# Looking for the right band gap among films that contain oxygen

The search is for one of 13 films that contain oxygen with a band gap of 4.742 eV, give or take 0.200 eV. Each candidate is calculated in turn with r2SCAN in VASP 6.6.1. We can start from earlier results, which give the following values of mean nearest-neighbour distance for the candidates.

```json
[
  {"candidate": "ScNbO4(001)", "crystal structure": "P2/c", "film": "5.1 Å", "mean nearest-neighbour distance (Å)": 1.895},
  {"candidate": "Ag2O(11-20)", "crystal structure": "CdI2 type", "film": "7.7 Å", "mean nearest-neighbour distance (Å)": 2.261},
  {"candidate": "HfSnO4(001)", "crystal structure": "P2_1/c", "film": "5.3 Å", "mean nearest-neighbour distance (Å)": 1.969},
  {"candidate": "ZrSiO4(110)", "crystal structure": "I4_1/amd", "film": "9.4 Å", "mean nearest-neighbour distance (Å)": 1.715},
  {"candidate": "ZrTiO4(010)", "crystal structure": "P2_1/m", "film": "3.8 Å", "mean nearest-neighbour distance (Å)": 1.862},
  {"candidate": "MgSiO3(11-20)", "crystal structure": "R3c", "film": "9.7 Å", "mean nearest-neighbour distance (Å)": 1.731},
  {"candidate": "ScInO3(0001)", "crystal structure": "R-3", "film": "19.1 Å", "mean nearest-neighbour distance (Å)": 2.073},
  {"candidate": "ZrGeO4(010)", "crystal structure": "Cmmm", "film": "10.0 Å", "mean nearest-neighbour distance (Å)": 1.941},
  {"candidate": "MgHf2O5(001)", "crystal structure": "Cmcm", "film": "15.5 Å", "mean nearest-neighbour distance (Å)": 1.972},
  {"candidate": "RuWO4(100)", "crystal structure": "Cmmm", "film": "10.2 Å", "mean nearest-neighbour distance (Å)": 1.922},
  {"candidate": "GeSnO4(100)", "crystal structure": "P-42_1m", "film": "9.2 Å", "mean nearest-neighbour distance (Å)": 1.892},
  {"candidate": "CaSO4(001)", "crystal structure": "Cmcm", "film": "14.0 Å", "mean nearest-neighbour distance (Å)": 1.617},
  {"candidate": "YOF(100)", "crystal structure": "P4/nmm", "film": "9.5 Å", "mean nearest-neighbour distance (Å)": 2.241}
]
```

For films that contain oxygen, earlier results show that mean nearest-neighbour distance and band gap tend to move in opposite directions: a larger mean nearest-neighbour distance mostly means a smaller band gap. We use this to pick the next candidate.

First up is CaSO4(001), and its band gap is 6.381 eV. The result is above the target, so we turn to a crystal with a larger mean nearest-neighbour distance, namely MgSiO3(11-20) (1.731 Å), which gives 4.351 eV. Drawing a straight line through the last two points suggests a mean nearest-neighbour distance of roughly 1.709 Å. The nearest remaining candidate is ZrSiO4(110) (1.715 Å), which gives 4.723 eV. That matches the target of 4.742 eV, so this crystal is the one the search was after.